### Target mean nearest-neighbour distance for K4Br3Cl (Im-3m): scan of share of Br replaced by I

At which share of Br replaced by I does the mean nearest-neighbour distance of K4Br3Cl (Im-3m) reach 3.4907 Å within 0.0100 Å? Determined by calculations with PBEsol in VASP 6.6.1. Only the settings 0, 33.3, 66.7 and 100 % are available for runs.

Run 1 at 66.7 %: 3.5202 Å.

The result is too high, but a single run does not give the direction. At 33.3 %: 3.4501 Å. No setting meets the target of 3.4907 Å. The neighbouring settings 33.3 % and 66.7 % bracket it, but neither is within tolerance. Closest is 66.7 % with 3.5202 Å. A linear interpolation reaches the target at about 53 %.